### Matching a required formation energy within a set of crystals that contain bromine

Which of 11 crystals that contain bromine has a formation energy of -1.0371 eV/atom, within 0.0600 eV/atom? Candidates were calculated one at a time using PBEsol in GPAW. Values of mean nearest-neighbour distance for all candidates, taken from previous calculations, were as follows.

| candidate | mean nearest-neighbour distance (Å) |
|---|---|
| Cs2BaSnBr2Cl4 (I4/mmm) | 3.0709 |
| Zn2AsBr (P3m1) | 2.4322 |
| Cs2Ga2Br3Cl3 (Fmm2) | 2.7500 |
| BaFe2P2Br2 (C2/m) | 2.3763 |
| CsRbPdBrCl5 (Imm2) | 2.6111 |
| Cs2BrCl (R-3m) | 3.4941 |
| Cs2Mg2I3Br3 (P-6m2) | 2.9961 |
| Ga4Br7 (R-3m) | 2.5591 |
| Cs2GeSnBr2Cl4 (I4/mmm) | 2.8821 |
| CoAgBr2 (R3m) | 2.4431 |
| InAgBr2 (R3m) | 2.7548 |

The choice was guided by earlier results for crystals that contain bromine, among which a larger mean nearest-neighbour distance mostly went with a lower formation energy. The initial candidate, CoAgBr2, yielded a formation energy of -0.0032 eV/atom. To bring the value down, a larger mean nearest-neighbour distance was needed. Cs2Mg2I3Br3, at 2.9961 Å, was calculated and returned -1.6453 eV/atom. The last two results, joined by a straight line, indicated a mean nearest-neighbour distance of roughly 2.7913 Å. The next candidate was InAgBr2 (2.7548 Å), giving -0.4612 eV/atom. Drawing a straight line through the last two points gave a mean nearest-neighbour distance of about 2.8722 Å. Cs2GeSnBr2Cl4, with 2.8821 Å, was nearest among those left and yielded -1.4123 eV/atom. Result: no crystal found. The rule used for the search, together with the results obtained, indicated a mean nearest-neighbour distance between 2.7548 Å and 2.8821 Å. None of the candidates not yet tried lay within those limits. The closest was Cs2GeSnBr2Cl4, at -1.4123 eV/atom. In total, four runs were made.